The aim is to find the biaxial strain in the (0001) plane that brings the Fermi velocity of Ag (P6_3/mmc) to 14.264 ×10⁵ m/s, with a tolerance of 0.020 ×10⁵ m/s. Runs were done with LDA in CP2K. It should be kept in mind that calculations are possible at -4.5, -3, -1.5 and 0 % and at no other settings.

A first calculation was made at 0 %, giving 13.861 ×10⁵ m/s. A result that is too low at the edge of the range leaves only one direction open. Accordingly, -1.5 % was chosen next, giving 14.025 ×10⁵ m/s. A linear estimate from the last two runs puts the target at about -3.7 %. The closest setting available, -3 %, was used and gives 14.155 ×10⁵ m/s. From a straight line through the two most recent results, the target should be met near -4.3 %. The run was made at -4.5 %, the nearest possible setting, giving 14.277 ×10⁵ m/s. The target of 14.264 ×10⁵ m/s is thus met within tolerance, and the search stops here.